Using MACE-MPA-0 in MACE, we calculate the bulk modulus of 14 crystals that contain gallium one by one until a value of 87.13 GPa, within 5.00 GPa, is found. The following table gives the volume per atom for each candidate. All values come from earlier calculations.

```
candidate,volume per atom (Å³)
Ga5Sb2As2P (Cm),25.3
Al2Ga4Sb2AsP3 (Cm),24.1
AlGa2In9As12 (Cm),28.2
SrGaGeH (P3m1),19.2
AlGa2In2Sb2As3 (Cm),28.2
ZnGaCuIr (I-4m2),13.7
AlGa4N5 (I-4),11.5
SrEuGa8 (C2/m),21.3
AlGa2In3As4P2 (C222),25.6
GaInSbP (Pmm2),28.0
Al2GaIn3Sb6 (P31m),32.9
GaAgHg2Te4 (I-42m),34.6
YAlGa2As4 (Pm),26.1
MnGa2FeF10 (C2/m),13.6
```

The search is guided by a trend seen in earlier results for crystals that contain gallium, namely that those with a larger volume per atom mostly have a lower bulk modulus. For YAlGa2As4, the first candidate, the calculation yields 56.85 GPa. This is too low, so the next candidate should have a smaller volume per atom. We take SrEuGa8, with a volume per atom of 21.3 Å³, and obtain 43.04 GPa. Here the rule of thumb fails, since SrEuGa8 lies further from the target than before. Other factors besides the volume per atom play a part, and the search continues. Since the value is too low, we choose MnGa2FeF10, which has a smaller volume per atom of 13.6 Å³. The calculation yields 85.01 GPa. The result agrees with the target within the tolerance, so the search ends with this crystal.